## Screening films that contain zirconium for a specified electron affinity

Task: search 10 films that contain zirconium for an electron affinity of 4.051 eV within 0.090 eV, running PBE in VASP for one candidate at a time.

From earlier calculations, the candidates have the following values of band gap.

```
candidate,crystal structure,film,band gap (eV)
MgZrO3(11-20),R3c,5.3 Å,4.1
CaZrPN(11-20),R3m,5.3 Å,1.2
Sr2ZrTiO6(100),I4/m,8.5 Å,2.9
ZrTiN2O(010),Cc,5.4 Å,1.8
Zr2Sn3O10(110),–,"7 Å, Zr at the surface",1.9
Zr2Hf3O10(001),–,"8 Å, Zr at the surface",2.9
ZrSO(100),P4/nmm,9.0 Å,1.6
ZrHfSO3(010),–,"10 Å, S at the surface",2.4
ZrTiPb2O6(010),Amm2,12.0 Å,2.5
BaZrS3(001),Pnma,3.5 Å,0.7
```

Earlier results for films that contain zirconium show band gap and electron affinity mostly moving in opposite directions: a larger band gap, a smaller electron affinity. The next candidate is chosen accordingly.

First, CaZrPN(11-20). Its electron affinity comes out as 2.885 eV. Since the value is too low, BaZrS3(001) follows, its band gap being smaller at 0.7 eV. It yields 4.081 eV. The search ends here: this crystal is the one sought, after two runs.